# Searching crystals of three elements for a target minimum direct gap

Which of 10 crystals of three elements has a minimum direct gap of 7.7 eV, within 0.1 eV? The minimum direct gap is calculated for one candidate at a time with PBE+D3 in CP2K 2026.2. Before these calculations, the crystal structures had been relaxed with r2SCAN. Each candidate's mean atomic mass is already available, as listed here.

| candidate | structure | mean atomic mass (u) |
|---|---|---|
| Al2InSb3 | Imm2 | 89 |
| Mg3SeS2 | R3 | 36 |
| Ga2CdSe4 | I-4 | 81 |
| K2SiF6 | Fm-3m | 24 |
| Si6GeC5 | P31m | 25 |
| In2Ge2O7 | Fd-3m | 44 |
| CsGaS2 | C2/c | 67 |
| SrZn2N2 | P-3m1 | 49 |
| LaHO2 | P2_1/m | 43 |
| SiGeO4 | P2_1 | 27 |

The choice of candidate follows a pattern seen earlier for crystals of three elements. Where the mean atomic mass is higher, the minimum direct gap is mostly smaller.

Starting with CsGaS2, we obtain a minimum direct gap of 3.2 eV. The last value is too low. A lower mean atomic mass points to K2SiF6, at 24 u, which gives 7.7 eV. That settles the search: this crystal is the one wanted.